At which biaxial strain in the (0001) plane does the mean nearest-neighbour distance of Zn2Hg3Te4Se (R3m) reach 2.6551 Å, within 0.0006 Å? This was determined by Stillinger-Weber calculations in LAMMPS. Results can be obtained at -1.5, -1, -0.5 and 0 %, but not at intermediate or further settings.

At 0 %, the initial calculation yields 2.6667 Å. So far the value is too high. It is known that stretching a crystal usually moves its atoms apart. The search therefore continues with -0.5 %, and the result is 2.6630 Å. Fitting a straight line to the two most recent points suggests about -1.57 %. The closest setting that can be used is -1.5 %, where the result is 2.6553 Å. The tolerance is satisfied with this run, which concludes the search after three runs.